At which biaxial strain in the (001) plane does the band gap of K2TaNbO6 (Pm) come to 1.829 eV, within 0.010 eV? This is answered with calculations in VASP, using optB88-vdW. Before these calculations, the structures were relaxed with another method. That method was PBEsol. The only settings that can be computed are -2.25, -1.5, -0.75 and 0 %.

The first setting tried is 0 %. The calculation gives 2.018 eV. With the starting setting at the edge of what is available and its result above the target, the search can only proceed in one direction. It moves to −1.5 %, where the calculation returns 1.832 eV. That meets the target of 1.829 eV. No further runs are needed.